The aim is to find the strain along [0001] under uniaxial stress at which the Poisson's ratio of B2SbP (R3m) reaches 0.177, within 0.002. This is determined by a series of PBEsol calculations in Quantum ESPRESSO. Calculations are available only at the following settings: -3, -1.5, 0, +1.5 and +3 %.

The initial setting is -3 %. This gives 0.186.

The initial calculation was made at an extreme setting and produced a value above the target. This leaves only settings on one side, and the search proceeds to -1.5 %, for which the result is 0.178. This agrees with the target of 0.177 within the tolerance, and the search ends after two runs.